Screening of crystals that contain niobium for a target formation energy

Calculations with PBE in VASP are used to find, among 12 crystals that contain niobium, a crystal whose formation energy equals -1.50 eV/atom to within 0.09 eV/atom. Only one candidate is calculated at a time. The mean nearest-neighbour distance of each candidate, known from earlier calculations, is listed in the following table.

```json
[
  {"candidate": "Hf2Ta3NbC6", "structure": "Cm", "mean nearest-neighbour distance (Å)": 2.2400},
  {"candidate": "NbWMo", "structure": "P-3m1", "mean nearest-neighbour distance (Å)": 2.7763},
  {"candidate": "TiTaNbAl9", "structure": "Fmm2", "mean nearest-neighbour distance (Å)": 2.7123},
  {"candidate": "Ta2NbGe6", "structure": "C222", "mean nearest-neighbour distance (Å)": 2.6844},
  {"candidate": "Hf4NbC5", "structure": "R-3m", "mean nearest-neighbour distance (Å)": 2.2961},
  {"candidate": "NbFePb2O6", "structure": "P4/mmm", "mean nearest-neighbour distance (Å)": 2.1307},
  {"candidate": "Ca2ScNbO6", "structure": "P4/mmm", "mean nearest-neighbour distance (Å)": 2.1192},
  {"candidate": "NbWMo2Si8", "structure": "I-4m2", "mean nearest-neighbour distance (Å)": 2.6380},
  {"candidate": "NbRu3O8", "structure": "Cmmm", "mean nearest-neighbour distance (Å)": 1.9691},
  {"candidate": "TiTa2Nb2WN6", "structure": "P-6", "mean nearest-neighbour distance (Å)": 2.0759},
  {"candidate": "SrNb2PbO6", "structure": "I-42m", "mean nearest-neighbour distance (Å)": 2.1812},
  {"candidate": "TiTaNb2N4", "structure": "R3m", "mean nearest-neighbour distance (Å)": 2.1761}
]
```

For crystals that contain niobium, a larger mean nearest-neighbour distance has been found in earlier results to go mostly with a higher formation energy, and the selection was guided accordingly. For NbWMo, the first candidate, the formation energy is calculated to be -0.08 eV/atom. This result is too high, so a crystal with a smaller mean nearest-neighbour distance is taken next: Hf4NbC5, with a mean nearest-neighbour distance of 2.2961 Å. It gives -0.94 eV/atom. From a linear estimate, a mean nearest-neighbour distance of about 1.9834 Å is expected to give the target. The calculation is therefore performed for NbRu3O8 (1.9691 Å), the closest remaining candidate, giving -1.48 eV/atom. This is within the tolerance of the target, -1.50 eV/atom, and this crystal is therefore identified as the one sought. The search ended after three runs.